Using SevenNet with SevenNet-0, we calculate the formation energy of one candidate at a time until one of the 13 crystals that contain aluminium comes within 0.100 eV/atom of -1.362 eV/atom. Earlier calculations provide the mean nearest-neighbour distance for all candidates, listed here.

```
candidate     structure  mean nearest-neighbour distance (Å)
Al6NiCu4Ru         P2/m                                 2.48
Al2In4SbAs4P         P1                                 2.53
AlCu2Ag           F-43m                                 2.63
Lu2AlGaO6          C2/m                                 1.99
LaLuAl2O6         P-3m1                                 1.95
Al3GaIn2N6           P1                                 1.95
Al4B4Sb2As5P         P1                                 2.21
Al4CdCuO8         F-43m                                 1.96
AlFe2Si         Heusler                                 2.43
LuScAl2S6        P2_1/c                                 2.39
AlBi3O6            Imm2                                 2.09
AlGa2InSb4         Pmm2                                 2.72
Al2CuAg           P-6m2                                 2.63
```

The search is guided by a trend seen in earlier results for crystals that contain aluminium, where a larger mean nearest-neighbour distance mostly goes with a higher formation energy.

1. We start with Lu2AlGaO6. Its formation energy is -2.972 eV/atom.
2. That is too low, so we turn to a crystal with a larger mean nearest-neighbour distance: LuScAl2S6, with 2.39 Å. It gives -1.390 eV/atom.

This result agrees with -1.362 eV/atom within the tolerance, and the search ends with this crystal after two runs.